The task is to find a biaxial strain in its plane for SnSe (single layer). At that biaxial strain in its plane, the ionisation energy should be 4.2 eV, within 0.1 eV. Calculations with WC in GPAW answer this. The settings at which a calculation may be performed are restricted to 0, +1.5, +3 and +6 %.

The first result is 4.6 eV. It comes from the run at +3 %. Too high so far. One point cannot show the trend. The next run is at +6 %, and it gives 5.0 eV. A linear estimate puts the target near 0.0 %. The nearest setting available is 0 %. There the result is 4.2 eV. The run at 0 % gives 4.2 eV. This meets the target of 4.2 eV. The search took three runs.